### Search over biaxial strain in the (0001) plane for a wanted in-plane stress of Al2Ga3SbAs4 (R3m)

The question was which biaxial strain in the (0001) plane gave Al2Ga3SbAs4 (R3m) an in-plane stress of -2.2 GPa, within 0.2 GPa. It was answered with calculations using PET-MAD-S 1.6 in UPET 0.3.1. Runs were possible only at the following settings: -1.6, -0.8, +0.8 and +1.6 %.

The first run, at +1.6 %, gave 2.1 GPa. At this point the result was too high. It is known that more stretching needs more tensile stress. The search therefore moved to +0.8 %, which gave 1.1 GPa. A linear estimate from the last two runs put the target at about -1.84 %, so the next run was made at the nearest available setting, -1.6 %. It gave -2.3 GPa. The result lay close enough to the target of -2.2 GPa, so the search stopped here.